Dependence of the Young's modulus of C (diamond) on the share of C replaced by Ge and choice of a working point

For C (diamond), the share of C replaced by Ge is to be found at which the Young's modulus comes to 513.4 GPa ± 50.0 GPa. Each setting is calculated with GFN1-xTB in tblite. Within this protocol, a run can be made at each of 0, 25, 62.5 and 100 %, and at no setting outside this list.

Run 1 is made at 0 %. It gives 1155.6 GPa. The value obtained at the extreme setting used first is too high. This leaves only the settings on one side to be examined, beginning with 62.5 %, for which the calculation gives 173.8 GPa.

The last two runs, joined by a straight line, point to roughly 41 %. The closest setting that can be used is 25 %, and it yields 490.5 GPa. That is within the tolerance, and no further run is needed.